Calculations with r2SCAN in VASP are used to search 13 crystals of space group Pm-3m for a bulk modulus of 161 GPa, within 9 GPa. One candidate is calculated at a time. The following table summarises the volume per atom of the candidates, taken from earlier calculations.

| candidate | volume per atom (Å³) |
|---|---|
| S | 16.935 |
| Sn4Te3S | 30.532 |
| TiGa3N4 | 9.680 |
| Y3AlP4 | 21.816 |
| Zr3TaC4 | 12.506 |
| Y3GaP4 | 22.112 |
| Ti3AlN4 | 9.304 |
| SnPb3Te4 | 34.256 |
| Y3TlP4 | 23.157 |
| BaB6 | 11.106 |
| SnPb3O | 25.729 |
| Li4I3Br | 25.415 |
| Y3InP4 | 22.717 |

Earlier results for crystals of space group Pm-3m show that those with a larger volume per atom mostly have a lower bulk modulus. This guides the choice of the next candidate.

For Li4I3Br, the first candidate, the calculated bulk modulus is 23 GPa. To raise the result, the next crystal has a smaller volume per atom: Zr3TaC4, at 12.506 Å³. Its calculation gives 257 GPa. The linear estimate based on the last two results corresponds to a volume per atom of approximately 17.802 Å³. The next candidate is therefore S, with 16.935 Å³, which gives 92 GPa. Outcome: the target of 161 GPa was not reached. Taken together with the guiding rule, the results so far place the wanted volume per atom between 12.506 Å³ and 16.935 Å³. No candidate not yet tried has a value in that interval, and the search has accordingly been stopped. The closest value obtained was 92 GPa, for S.